Using PBEsol in CP2K, we work through 12 crystals of space group P2_1/c that contain oxygen, one at a time, in search of a volume per atom of 15.84 Å³ within 0.20 Å³. Each candidate comes with a known mean atomic mass, collected in the table below.

```
candidate  mean atomic mass (u)
ZrO2                      41.07
TiGeO4                    30.75
CaBiO3                    59.41
HfSnO4                    60.20
TaNbO4                    56.31
Ca2GeO4                   30.97
Sr2HfNbO6                 54.26
BaBiO3                    78.86
SrBiO3                    68.92
HfO2                      70.16
SiGeO4                    27.45
TaMoO4                    56.82
```

For crystals of space group P2_1/c that contain oxygen, earlier results link a higher mean atomic mass to a mostly larger volume per atom, and the search relies on this link.

1. The first candidate is Sr2HfNbO6, and its volume per atom comes out as 13.30 Å³.
2. Since the result is too low, the next candidate has a higher mean atomic mass. We choose SrBiO3 (68.92 u) and obtain 15.93 Å³.

With this value within the tolerance, the search has found its crystal after two runs.